### A crystal with a chosen band gap among crystals of space group C2/m

The question is which of 9 crystals of space group C2/m reaches a band gap of 1.83 eV, within 0.20 eV. Each candidate is calculated in turn, with HSE06 in VASP 6.6.1. Before these calculations, the structures had been relaxed with r2SCAN.

Known mean atomic mass of the candidates:

| candidate | mean atomic mass (u) |
|---|---|
| Hf3As4 | 119 |
| Au3BiSe4 | 139 |
| ZrPtSn2Se8 | 96 |
| Ag4TeSe2S3 | 81 |
| Al2FeRuO6 | 31 |
| La2TeSO2 | 78 |
| YIn2Cu3O6 | 50 |
| HfSi3O8 | 33 |
| Al3InO6 | 29 |

For crystals of space group C2/m, earlier results link mean atomic mass and band gap. A higher mean atomic mass mostly comes with a smaller band gap. The choice below follows this.

Run 1 is for ZrPtSn2Se8. It gives 0.71 eV. The result is too low. Next is a crystal with a lower mean atomic mass: La2TeSO2, with 78 u. It gives 1.06 eV. A straight line through the last two results puts the target at a mean atomic mass of about 38 u. Closest among those left is HfSi3O8 (33 u), which gives 5.28 eV. This is too high. The next choice is YIn2Cu3O6, whose mean atomic mass is higher, at 50 u. It gives 2.40 eV. Result: no match found. The target was 1.83 eV. The search rule and the completed runs place the expected mean atomic mass between 50 u and 78 u. None of the remaining candidates falls in that interval. Closest value: 2.40 eV, for YIn2Cu3O6.